What we set out to find was the biaxial strain in the (0001) plane that brought the density of ScAuSi (P-6m2) to 8.54 g/cm³ within 0.01 g/cm³, using r2SCAN calculations in VASP. Only the settings -1.5, -1, -0.5 and 0 % are admissible for the calculations.

We started at -1.5 % and got 8.60 g/cm³. Since stretching a crystal usually lowers its density, and our value was too high, we went to -1 % next. It came out at 8.54 g/cm³. So we had hit the target within the tolerance and stopped.